A search over the biaxial strain in the (001) plane for a chosen minimum direct gap of RbHO (Cmcm)

The question here is which biaxial strain in the (001) plane brings the minimum direct gap of RbHO (Cmcm) to 2.821 eV within 0.010 eV, and we address it with PBE in VASP. Because the runs could be performed only at -2, -1, 0, +1 and +2 %, the search for the wanted value is restricted to these settings.

Starting at 0 %, the calculation returns 2.933 eV. The value is too high. Because one run cannot indicate the direction, a second one at -1 % is needed, and it gives 2.986 eV. A straight line through the last two runs reaches the target at about +2.1 %. The nearest available setting is +2 %, which gives 2.821 eV. This meets the target of 2.821 eV within the tolerance, and the search stops.